Which of 11 crystals of two elements has a maximum zone-centre phonon frequency without LO shift of 161 cm⁻¹, within 30 cm⁻¹? Candidates are calculated one by one, using SevenNet-l3i5 in SevenNet.

The candidates and their known mean atomic masses are listed below.

```
candidate            mean atomic mass (u)
BP (zinc blende)                       21
CsO (Immm)                             74
AgAu (P4/mmm)                         152
ZrSe2 (P4_2/nmc)                       83
NiCu2 (fluorite)                       62
NiMo (P2/m)                            77
InP (rock salt)                        73
WMo2 (Fmmm)                           125
Ge7Pb (Pmm2)                           89
NbZn2 (cubic Laves)                    75
Si3N4 (P6_3/m)                         20
```

In crystals of two elements, earlier calculations show the maximum zone-centre phonon frequency without LO shift tending to be lower when the mean atomic mass is higher. Candidates are chosen with this in mind.

NiMo was calculated first and gives 267 cm⁻¹. Since the value is too high, the search moves to a higher mean atomic mass and takes Ge7Pb (89 u), which yields 226 cm⁻¹. Being too high, this points towards a higher mean atomic mass. The candidate WMo2, with a mean atomic mass of 125 u, gives 219 cm⁻¹. The value exceeds the target. We therefore moved to AgAu, whose mean atomic mass is higher at 152 u, and obtained 149 cm⁻¹. This is the crystal sought, and the search ends after four runs.